**Matching a set lattice parameter a for In3AsP2 (Cm) by varying the share of In replaced by Al**

The lattice parameter a of In3AsP2 (Cm) is calculated at several values of share of In replaced by Al with PBE in VASP, until it reaches 21.0296 Å to within 0.0800 Å. Runs can be carried out at 0, 33.3, 66.7, 83.3 and 100 %, and nowhere in between.

The initial calculation, at 83.3 %, returns 20.7736 Å. The result falls short of the target, and a second point is needed to see which way to go. At 33.3 % the value is 21.5962 Å.

On a linear estimate from the two latest runs, the target lies near 68 %. The nearest setting is 66.7 %, giving 21.0467 Å. This meets the target within the tolerance, so the search is complete after three runs.

Each calculation mentioned above appears in the following table, ordered as it was run.

| share replaced (%) | a (Å) |
|---|---|
| 83.3 | 20.7736 |
| 33.3 | 21.5962 |
| 66.7 | 21.0467 |